At which biaxial strain in the (0001) plane does the minimum direct gap of MgZnO2 (R3m) come to 2.170 eV, within 0.004 eV? r2SCAN+D3(BJ)-ATM calculations in the unnamed plane-wave code were used to find out. Only the settings -1.2, 0, +1.2 and +2.4 % were available for runs.

At +1.2 %, the initial run yielded 2.206 eV. The result exceeded the target, and a single run did not show which way to go. A second run at -1.2 % gave 2.259 eV. By linear estimate from the two latest runs, the target lay near +2.8 %. The next run used +2.4 % and gave 2.171 eV. This satisfied the target value, 2.170 eV, within the tolerance. The search was stopped after three runs.